## Finding the biaxial strain in the (010) plane that gives TiTaAl4 (Amm2) a wanted mean nearest-neighbour distance

Here we search for the biaxial strain in the (010) plane that gives TiTaAl4 (Amm2) a mean nearest-neighbour distance of 2.737 Å, within 0.002 Å, using PBE in the unnamed code. Keep in mind that runs can be done at -2, -1, 0, +1 and +2 % and nowhere in between.

At 0 %, the first result is 2.729 Å.

The value is too low. Since stretching a crystal usually moves its atoms apart, the next setting to try is +2 %, which gives 2.744 Å.

A linear estimate from the last two runs points to about +1.1 %, so we run at +1 %, the closest setting, and get 2.736 Å.

This meets the target within the tolerance, and the search ends.